The question here is which biaxial strain in the (0001) plane gives GaInAs2 (R3m) a volume per atom of 26.09 Å³, within 0.03 Å³. We calculate the volume per atom with PBE, using VASP. Only the settings -1.5, -1, -0.5 and 0 % are open to us for calculations.

We begin with a run at 0 %, which gives 26.70 Å³. The current value is too high, and stretching a crystal usually gives it more volume. The next setting is therefore -0.5 %. It returns 26.50 Å³. The last two runs suggest, by a straight line, that the target lies at about -1.53 %. We therefore run at -1.5 %, the closest available choice, and get 26.10 Å³. This lies within the tolerance of the target, so the search ends after three runs.

Here are all the runs described above, listed from first to last:

```
strain (%),volume per atom (Å³)
0,26.70
-0.5,26.50
-1.5,26.10
```